Search among crystals that contain niobium for a prescribed shear modulus

From a set of 13 crystals that contain niobium, a crystal with a shear modulus of 86.01 GPa, within 4.00 GPa, is to be found by successive PET-OMAD-S calculations with UPET 0.3.1. Below, the candidates are given with the mean nearest-neighbour distance known from earlier calculations.

<table>
<tr><th>candidate</th><th>structure</th><th>mean nearest-neighbour distance (Å)</th></tr>
<tr><td>Ta2NbCN2</td><td>Pm</td><td>2.09</td></tr>
<tr><td>TaNbAsP</td><td>Imm2</td><td>2.54</td></tr>
<tr><td>NbW3O8</td><td>P2/m</td><td>1.97</td></tr>
<tr><td>Ti3TaNb2C6</td><td>P2/m</td><td>2.16</td></tr>
<tr><td>YNbV5Sn6</td><td>Cmm2</td><td>2.78</td></tr>
<tr><td>NbAl5</td><td>P6_322</td><td>2.79</td></tr>
<tr><td>Nb4Se3S</td><td>P-6m2</td><td>2.54</td></tr>
<tr><td>Ti2NbVSi8</td><td>C222</td><td>2.50</td></tr>
<tr><td>TiNb2C3</td><td>Immm</td><td>2.19</td></tr>
<tr><td>NbN</td><td>rock salt</td><td>2.19</td></tr>
<tr><td>ZrNb2</td><td>Fmmm</td><td>2.75</td></tr>
<tr><td>TiNb2Al9</td><td>C2/m</td><td>2.70</td></tr>
<tr><td>NbW5</td><td>Cmmm</td><td>2.73</td></tr>
</table>

Among crystals that contain niobium, a lower shear modulus has mostly been found together with a larger mean nearest-neighbour distance in earlier work. The selection is guided accordingly.

The first candidate, Ti2NbVSi8, yields a shear modulus of 114.66 GPa.

Since this result is too high, a crystal with a larger mean nearest-neighbour distance is selected next: NbW5, with 2.73 Å, which gives 106.12 GPa.

The result lies above the target, and the next candidate is therefore NbAl5, whose mean nearest-neighbour distance is larger at 2.79 Å. A value of 82.21 GPa is obtained.

The target of 86.01 GPa is thus met by this crystal, and no further candidates were examined.